Finding the biaxial strain in the (001) plane at which Y2C3N6 (C2/m) has the band gap we want

Take Y2C3N6 (C2/m). We change its biaxial strain in the (001) plane until the band gap is 3.500 eV, within 0.009 eV. The calculations are HSE06, done in the unnamed code. Nothing between the listed points is computed. The available settings are -2.4, -1.2, 0, +1.2 and +2.4 %.

First try: +2.4 %. That gives 3.689 eV. With the extreme setting yielding an excessive value in the first run, the remaining candidates all lie on a single side. The subsequent calculation at 0 % returns 3.609 eV. Draw a straight line through the last two runs. It hits the target at about −3.3 %. The nearest setting we can use is −2.4 %, and it gives 3.504 eV. This meets the target 3.500 eV within the tolerance. No more runs are needed.